**Ag2Pt3Ru5 (Cmmm): setting the mean nearest-neighbour distance by strain along [100] under uniaxial stress**

For Ag2Pt3Ru5 (Cmmm), runs with PBE in the unnamed plane-wave code search for the strain along [100] under uniaxial stress that brings the mean nearest-neighbour distance to 2.709 Å, within 0.002 Å. Sampling is restricted to -3, -1.5, 0, +1.5 and +3 %, with nothing in between.

With +1.5 % as the starting point, the value is 2.718 Å. It is known that stretching a crystal usually moves its atoms apart. With the current value too high, that points to −1.5 %, and the run there gives 2.696 Å. By a linear estimate, the target lies at about +0.3 %. Running at the nearest setting, 0 %, yields 2.710 Å. This falls within the tolerance, so the search for 2.709 Å ends with three runs.

The table gives every run in order of execution.

| strain (%) | mean nearest-neighbour distance (Å) |
|---|---|
| 1.5 | 2.718 |
| −1.5 | 2.696 |
| 0 | 2.710 |